Progress report: searching sheets that contain tungsten for a chosen density of states near the Fermi level

This search covers 11 sheets that contain tungsten. The aim is a density of states near the Fermi level of 0.601 states/eV per atom, with a tolerance of 0.010 states/eV per atom, and the density of states near the Fermi level is computed with PBE in CP2K for one candidate at a time.

The table below lists the mean nearest-neighbour distance of each candidate, taken from earlier calculations.

```
candidate  mean nearest-neighbour distance (Å)
PtWS4                                     2.38
NbWSe4                                    2.56
NbWTe3S                                   2.62
VW2SeS5                                   2.40
ZrWSeS3                                   2.48
TiWSe4                                    2.56
NbW2SeS5                                  2.44
NbWSe3S                                   2.51
TaW2SeS5                                  2.44
NbWO4                                     2.03
WSnSe2S2                                  2.50
```

We let earlier results guide the search. For sheets that contain tungsten, those with a larger mean nearest-neighbour distance have mostly shown a higher density of states near the Fermi level.

We started with WSnSe2S2, which gives 0.259 states/eV per atom. Since the value is too low, we picked NbWTe3S, which has a larger mean nearest-neighbour distance of 2.62 Å. The result is 0.750 states/eV per atom. That is too high, so the next candidate should have a smaller mean nearest-neighbour distance. We chose NbWSe3S, whose mean nearest-neighbour distance is 2.51 Å, and it gives 0.638 states/eV per atom. The search has ended without a match. Taken together, the results so far and the rule that guided the search place the wanted crystal at mean nearest-neighbour distance between 2.50 Å and 2.51 Å, but none of the untried candidates falls in that range. The nearest result came from NbWSe3S, at 0.638 states/eV per atom.